Screening crystals that contain nitrogen for a chosen minimum direct gap

In this section I try to find which of 11 crystals that contain nitrogen has a minimum direct gap of 3.51 eV to within 0.10 eV, calculating the minimum direct gap of one candidate after another with PBE+D3(BJ) in VASP. For each of the candidates, the volume per atom had already been calculated previously, and the values are listed below.

| candidate | structure | volume per atom (Å³) |
|---|---|---|
| Al2B4P3N3 | Amm2 | 13.3 |
| HfIN | R-3m | 20.2 |
| GaInN2 | P-4m2 | 13.5 |
| ZrBrN | Pmmn | 21.4 |
| Si3N4 | Fd-3m | 8.3 |
| SiGeN2 | R3m | 13.2 |
| Zr2BrN2Cl | R3m | 17.9 |
| BN | wurtzite | 5.9 |
| ScAl2N3 | P-3m1 | 11.0 |
| ZrTiI2N2 | Pmm2 | 22.2 |
| InBAsN | P-6m2 | 18.3 |

The choice of candidates was guided by earlier results for crystals that contain nitrogen, which show that those with a larger volume per atom mostly have a smaller minimum direct gap.

I started with SiGeN2, and its minimum direct gap comes out as 2.18 eV.

The result is too low, which points to a smaller volume per atom. The next candidate is therefore ScAl2N3, with a volume per atom of 11.0 Å³, and it gives 2.50 eV.

As this is too low, a crystal with a smaller volume per atom was needed, so Si3N4 (volume per atom of 8.3 Å³) came next and gave 3.45 eV.

This is close enough to the target of 3.51 eV, so this crystal is the one that was sought, found after three runs.